**Finding the pressure that gives Si2GeN4 (Pm) a chosen band gap**

We look for the pressure that brings the band gap of Si2GeN4 (Pm) to 3.99 eV, with a tolerance of 0.02 eV, using PBEsol calculations in ABINIT 10.8.3. Calculations are possible at 0, 5, 10 and 15 GPa, but not at any setting in between.

The first run, at 0 GPa, gives 3.50 eV. At the extreme setting the value is too low. With no setting further out to try, the search has to continue on the opposite side, and 10 GPa is the next candidate. Its result is 3.88 eV. A linear estimate from the last two runs puts the target at about 12.9 GPa. The nearest setting we can use is 15 GPa, giving 3.98 eV. This is within the tolerance, so the search stops here.